We searched for the strain along [0001] under uniaxial stress that brings the uniaxial stress of Mg4SiGeO8 (P3m1) to 4.93 GPa within 0.50 GPa, using PET-MAD-S 1.6 in UPET 0.3.1. We can run at -1.6, -0.8, +0.8 and +1.6 % and at no other setting.

The run at -0.8 % comes first and gives -2.49 GPa. The value so far is too low. Since more stretching needs more tensile stress, the next setting is +0.8 %, which gives 2.45 GPa. A straight line through the last two runs reaches the target near +1.60 %. The nearest available setting, +1.6 %, gives 4.92 GPa. That matches 4.93 GPa within tolerance, so the search stops here, after three runs.